Which share of Al replaced by Ga gives InAlN2 (R-3m) a bulk modulus of 191.3 GPa, within 1.0 GPa? Calculations with PBE in the unnamed code will tell us. Before guessing, remember that the setting can only be 0, 33.3, 66.7 and 100 %, because those are the runs we are able to do.

First we try 100 %, which gives 177.5 GPa. Look at where we started: an end of the range, and the value was already too low. Only one direction is left, so we go to 33.3 %, which gives 191.7 GPa. That is within the tolerance, so we stop.